Which pressure gives Co3PtSi2Ge2 (Pm) the wanted volume per atom

This search looks for the pressure at which the volume per atom of Co3PtSi2Ge2 (Pm) comes to 12.6 Å³, within 0.1 Å³, using PET-MAD-S 1.6 in UPET. The search is limited to the settings 0, 3, 6 and 12 GPa.

The first run, at 0 GPa, gives 13.0 Å³. The current result is too high, and pressure lowers the volume per atom. The next run therefore uses 3 GPa and yields 12.8 Å³.

The last two runs, joined by a straight line, point to roughly 6.0 GPa. At 6 GPa, the nearest available setting, the result is 12.6 Å³. The result matches the target of 12.6 Å³ within the tolerance, and the search stops after three runs.